# Finding the thickness of a film with (111) faces that gives CdF2 (fluorite) a target electron affinity

Here we search for the thickness of a film with (111) faces that brings the electron affinity of CdF2 (fluorite) to 5.348 eV within 0.005 eV, using PBE in CP2K. Keep in mind that runs are possible only at 9.5, 12.7, 15.8 and 19 Å.

We begin with 12.7 Å, which gives 5.317 eV. That is too low, and from a single run we cannot tell which way to go. A second run at 9.5 Å gives 5.271 eV. Since the result moved away from the target, we try the other side at 15.8 Å, which gives 5.347 eV. This is close enough to 5.348 eV, so the search is complete after three runs.